### Finding a crystal with a chosen Drude plasma energy among crystals of three elements

The aim is to find, among 10 crystals of three elements, one with a Drude plasma energy of 5.5 eV within 0.1 eV. Candidates are calculated one at a time with SG4 in VASP. The Fermi velocity of every candidate is known from previous calculations and is tabulated as follows.

```
candidate  structure  mean Fermi velocity (×10⁵ m/s)
ScTiN2          R-3m                            5.99
ScHfN2          R-3m                            8.82
TaAl2Cu       P4/mmm                            6.56
NbCo2Rh       P4/mmm                            3.13
NbRuGe         P-6m2                            5.70
V2GeC            R3m                            3.18
TaCuIr2       P4/mmm                            5.56
TaRuGe         P-6m2                            5.87
NbRhIr2       P4/mmm                            6.09
TaCo2Cu       P4/mmm                            4.17
```

Earlier results for crystals of three elements show that those with a higher Fermi velocity mostly have a higher Drude plasma energy. This guides the choice of candidates.

1. The calculation for ScTiN2, the first candidate, gives a Drude plasma energy of 5.8 eV.
2. Since the result is too high, TaCuIr2 is chosen next for its lower Fermi velocity of 5.56 ×10⁵ m/s. The result is 3.5 eV.
3. A straight line through the last two results puts the target at a Fermi velocity of about 5.93 ×10⁵ m/s. Of the candidates left, TaRuGe comes nearest (5.87 ×10⁵ m/s), and it gives 5.7 eV.
4. As the value is above the target, NbRuGe is tried next, having a lower Fermi velocity (5.70 ×10⁵ m/s). It yields 5.5 eV.

This crystal fulfils the requirement. No further candidates are examined.